## Which pressure gives W4MoN5 (Cm) the required lattice parameter b

CHGNet 0.3.0 calculations in the chgnet package locate the pressure that gives W4MoN5 (Cm) a lattice parameter b of 2.814 Å, within 0.003 Å. The available runs cover 0, 4, 8 and 12 GPa and no settings in between.

Starting at 8 GPa, the result is 2.829 Å. The current result is too high, and pressure usually shortens the lattice parameters. The search therefore tries 12 GPa next and obtains 2.812 Å. This is close enough to 2.814 Å to meet the tolerance, so no further runs follow. Interpolating the results gives about 11.53 GPa for exactly 2.814 Å.